## Tuning the mean nearest-neighbour distance of LaHg (CsCl type) by biaxial strain in the (001) plane

At which biaxial strain in the (001) plane does the mean nearest-neighbour distance of LaHg (CsCl type) reach 3.389 Å, within 0.001 Å? We answered this with calculations using r2SCAN in VASP 6.6.1. The available runs are restricted to -1.5, 0, +1.5 and +3 %, and intermediate settings were not computed.

A first calculation at 0 % yields 3.379 Å. Given that stretching a crystal usually moves its atoms apart, a value that is too low points toward +3 %, and the run there gave 3.396 Å. By a linear estimate from the last two results the target lies near +1.8 %, so the next run was at +1.5 %, the closest available, giving 3.389 Å. The result falls within the tolerance, so no further runs are needed. In total the search took three runs.

All of these runs are collected in the following table in the order in which they were carried out.

| strain (%) | mean nearest-neighbour distance (Å) |
|---|---|
| 0 | 3.379 |
| 3 | 3.396 |
| 1.5 | 3.389 |